# SiS2 (I-42d): determination of the share of S replaced by Te that yields a target formation energy

The share of S replaced by Te at which the formation energy of SiS2 (I-42d) equals -0.291 eV/atom within 0.030 eV/atom is sought. Calculations are carried out with PBE in GPAW. Calculations can be performed only at 0, 25, 50, 75 and 100 %.

Starting at 25 %, the first result is -0.458 eV/atom.

Because a single run gives no indication of how the setting should be changed to raise the value, a second run is performed at 75 %. The result is -0.173 eV/atom.

A linear estimate places the target at about 54 %. Since 50 % is the nearest setting available, the next run is made there, with a result of -0.306 eV/atom.

This result is accepted as within the tolerance, and the search is concluded.

The table below lists each run described above, in the order of execution.

```
share replaced (%)  formation energy (eV/atom)
25                                      -0.458
75                                      -0.173
50                                      -0.306
```